Target: an elastic constant C12 of 106.81 GPa, within 3.00 GPa, among 14 crystals that contain zinc. Each candidate is calculated separately with PBE in CP2K 2026.2.

The volume per atom of each candidate, known from earlier calculations, is listed below.

```
candidate     structure  volume per atom (Å³)
ZnPb          CsCl type                25.036
ZnCl2             I-42d                28.628
ZnS            wurtzite                20.296
ZnHgS2              R3m                23.534
VZn3         Cu3Au type                14.059
ZnTe        zinc blende                29.799
ZnGeN2             R-3m                10.004
ZnCd2S3            P3m1                24.182
YZnGaO4             R3m                12.819
CaZnPI              R3m                29.475
BaCaZn2Ge2        P-6m2                25.687
ZnSiN2              R3m                10.845
Zn3Au        Cu3Au type                15.512
ZnCdO2              R3m                14.664
```

Among crystals that contain zinc, a larger volume per atom mostly goes with a lower elastic constant C12, according to earlier results. The choice of the next candidate follows this trend.

First, ZnPb is calculated, giving 39.66 GPa. The result is too low. ZnSiN2, with a smaller volume per atom of 10.845 Å³, follows and gives 106.78 GPa. This meets the target within the tolerance, and the search among the crystals ends here.